We want the mean nearest-neighbour distance of Al2Ga2AsP3 (Pm) to come to 2.3907 Å, give or take 0.0030 Å, by changing the share of Ga replaced by In. Each run is a calculation with PET-OMat-S+D3(BJ) in UPET 0.3.1. Only the following settings are available for runs: 0, 25, 50, 75 and 100 %.

The first run, at 100 %, gives 2.4356 Å.

The result at the extreme setting exceeds the target, which leaves settings on a single side. Of these, 50 % is the next to run, and it returns 2.3915 Å.

That is within the tolerance, and the search is complete.